Here's the question. At what strain along [001] under uniaxial stress does the mean nearest-neighbour distance of ZrHfO4 (I4_1/a) reach 2.0564 Å, within 0.0005 Å? We answer it with PET-MAD-S 1.6 calculations in UPET 0.3.1. The choices are -0.8, 0, +0.8 and +1.6 %. Those are the only settings we can run.

Let's begin at 0 %. We get 2.0631 Å.
The value is too high. To see which way it moves, we need a second run. At +1.6 % it's 2.0565 Å.
That is inside the tolerance. We end the search after two runs.